Which of 13 crystals of three elements has a volume per atom of 26.32 Å³, within 1.00 Å³? Candidates were calculated one at a time using PBE in CP2K 2026.2. Known values of the mean atomic mass for the candidates are tabulated below.

| candidate | structure | mean atomic mass (u) |
|---|---|---|
| HfSi2N4 | Cc | 41.53 |
| Rb2HfCl6 | Fm-3m | 62.46 |
| InCu7O4 | C2/m | 51.97 |
| HfNbO4 | C2/m | 55.90 |
| TaNbC | P3m1 | 95.29 |
| K2PtI6 | Fm-3m | 114.96 |
| Cs2HfI6 | Fm-3m | 133.97 |
| AlGaBi2 | P4/mmm | 128.67 |
| ZrCo6Ge6 | P6/mmm | 67.74 |
| InCuO2 | P6_3/mmc | 52.59 |
| HfW3Se8 | P1 | 113.48 |
| Nb3Te5Se | Cm | 110.63 |
| Mg3BiAs | Pmm2 | 71.36 |

Previous results for crystals of three elements had shown that a higher mean atomic mass was mostly accompanied by a larger volume per atom, and the next pick was based on this.

Run one was done for HfSi2N4 and gave 10.80 Å³. To bring the value up, a higher mean atomic mass was needed. TaNbC, at 95.29 u, was calculated and returned 14.10 Å³. Too low. The next candidate, AlGaBi2, had a higher mean atomic mass (128.67 u) and gave 26.24 Å³. This crystal matched the requirement, and the search ended after three runs.